In this example, runs with PET-OMAD-S in UPET 0.3.1 are made at different settings of pressure until the lattice parameter c of Ca2N (R-3m) lies within 0.0400 Å of 18.7124 Å. Only the settings 0, 1.5, 3 and 4.5 GPa can be computed.

The search starts at 3 GPa. The result there is 18.6232 Å. So far the value is too low. It is known that pressure usually shortens the lattice parameters. The search therefore moves to 0 GPa, with the result 20.4063 Å. The target is bracketed by the runs at 0 GPa and 3 GPa. At 1.5 GPa, in between, the result is 18.7316 Å. This agrees with the target of 18.7124 Å to within the tolerance, which ends the search after three runs.